### Finding the thickness of a hydrogen-capped film with (110) faces that gives SiC (zinc blende) a chosen minimum direct gap

For SiC (zinc blende) we are looking for the thickness of a hydrogen-capped film with (110) faces that gives a minimum direct gap of 3.131 eV, with a tolerance of 0.040 eV. The calculations use HSE06@PBE in GPAW. The geometry of each crystal comes from an earlier relaxation with PBEsol. Keep in mind that runs are possible only at 4.6, 6.2, 7.7 and 9.2 Å, and at no other setting.

At 6.2 Å, our first calculation comes out at 3.441 eV.
The value is above the target, and one point doesn't show us the direction. A second run at 9.2 Å gives 2.984 eV.
The runs at 6.2 Å and 9.2 Å bracket the target. At 7.7 Å, between them, we get 3.158 eV.
We can stop here. The run at 7.7 Å gives 3.158 eV, close enough to 3.131 eV, and the search took three runs.